The task is to find, among 13 crystals of three elements, one with a net spin moment per atom outside the frozen 4f shells of 0.77 μB within 0.10 μB. The net spin moment per atom outside the frozen 4f shells is calculated with PBE+U in VASP, candidate by candidate. Known volume per atom of the candidates, from earlier calculations:

| candidate | structure | volume per atom (Å³) |
|---|---|---|
| Gd2Tb2Ni3 | P-3 | 22.03 |
| Ho2Cr2O7 | I4_1/a | 11.44 |
| DyMnO3 | P6_3cm | 12.90 |
| Nd3Eu2Ni2 | C2/c | 29.64 |
| NdEuB12 | Fm-3m | 10.23 |
| Eu3Er2Ga3 | P6_3/mcm | 29.34 |
| TmMnO3 | P6_3cm | 12.44 |
| Er2Mn2O7 | Fd-3m | 11.25 |
| NdFeO3 | Pnma | 12.20 |
| TmCoO3 | Pnma | 10.20 |
| Gd4HoTl3 | I4/mcm | 29.96 |
| Gd2TmRu | Pnma | 26.97 |
| PrVO3 | Pnma | 12.47 |

In earlier results for crystals of three elements, the net spin moment per atom outside the frozen 4f shells is mostly larger where the volume per atom is larger. This is used to pick candidates.

We start with Nd3Eu2Ni2. Its net spin moment per atom outside the frozen 4f shells comes out as 2.16 μB. The result is above the target, so the next candidate has a smaller volume per atom. Gd2Tb2Ni3, at 22.03 Å³, gives 2.13 μB. Too high. We move to a smaller volume per atom and take DyMnO3 (12.90 Å³), which gives 0.80 μB. This is the crystal that was looked for, and the search ends.